Calculations with rev-vdW-DF2 in VASP were used to find at which biaxial strain in the (111) plane the density of Bi2O3 (Fd-3m) came to 8.58 g/cm³, within 0.01 g/cm³. Only -0.5, 0, +0.5 and +1 % were available as settings for the runs.

The first run, at 0 %, gave 8.70 g/cm³. At this point the result was too high. It is known that stretching a crystal usually lowers its density, so the search moved to +1 %. This gave 8.58 g/cm³. Since this lay within the tolerance, the search was complete.